The aim is to find, among 9 crystals of space group P4/mmm, one with a Fermi velocity of 5.31 ×10⁵ m/s, within 0.10 ×10⁵ m/s. Candidates are calculated one by one with rVV10 in the unnamed plane-wave code. The table lists the volume per atom of each candidate, taken from earlier calculations.

| candidate | volume per atom (Å³) |
|---|---|
| CdSnS2 | 23.2 |
| CuCl2 | 25.1 |
| NiCl2 | 23.7 |
| TiNbN2 | 10.5 |
| TiInP2 | 19.2 |
| Hg2SeS | 23.6 |
| ScInP2 | 20.7 |
| Al2CoAg | 14.3 |
| YInP2 | 23.0 |

In earlier results for crystals of space group P4/mmm, volume per atom and Fermi velocity mostly move in opposite directions. A candidate with a larger volume per atom is therefore expected to have a lower Fermi velocity.

For YInP2, the first candidate, the Fermi velocity comes out as 5.16 ×10⁵ m/s. Since the value is too low, ScInP2 is tried next for its smaller volume per atom of 20.7 Å³. It gives 5.32 ×10⁵ m/s. This crystal meets the target of 5.31 ×10⁵ m/s, and the search ends after two runs.